For ZnTe (zinc blende), find the strain along [001] under uniaxial stress that gives a mean nearest-neighbour distance of 2.6316 Å, to within 0.0006 Å. You compute each setting with revTPSS in VASP 6.6.1. For this task, you pick your runs from -1.2, 0, +1.2 and +2.4 % and from nothing else.

The search begins at +2.4 %, which gives 2.6369 Å.

The current value is too high. From physics we know that stretching a crystal usually moves its atoms apart, so +1.2 % is the sensible next choice. It yields 2.6331 Å.

That step helps but falls short, so you go on to 0 %, which yields 2.6300 Å.

None of the available settings works. The results for 0 % and +1.2 % enclose the target of 2.6316 Å, and both lie outside the tolerance. Of the two, +1.2 % comes closest with 2.6331 Å. A linear estimate places the target at about +0.6 %.